Which of 12 crystals that contain barium has a minimum direct gap of 3.84 eV, within 0.10 eV? The candidates are calculated one by one with PW91 in SIESTA 5.4.2.

The formation energy of each candidate is known from earlier calculations and is listed below.

```
candidate   structure  formation energy (eV/atom)
Ba2SrTi3O9       P4mm                     -3.3243
BaZr2SnO6        Pmm2                     -3.0731
BaHfAl2O6      P4/mmm                     -2.9487
BaTi2PbO6      P4/mmm                     -2.8653
BaTiAl2O6      P4/mmm                     -2.6618
BaNaP           P-62m                     -0.9255
BaSrTi2O6      P4/mmm                     -3.3259
Ba2ZrSnO6      P4/mmm                     -2.9439
KBaI3          P4/mbm                     -1.9004
BaSrZr2O6       Fm-3m                     -3.5229
Ba2SrHf3O9     P4/mmm                     -3.5295
BaZrAl2O6      P4/mmm                     -3.1092
```

Within crystals that contain barium, earlier results show a smaller minimum direct gap mostly accompanying a higher formation energy, which guides the selection.

The first candidate is BaSrTi2O6, whose minimum direct gap comes out as 1.83 eV.

Since the value is too low, a candidate with a lower formation energy follows, namely Ba2SrHf3O9 with -3.5295 eV/atom. The calculation gives 3.83 eV.

This crystal is therefore the one sought, and the search ends.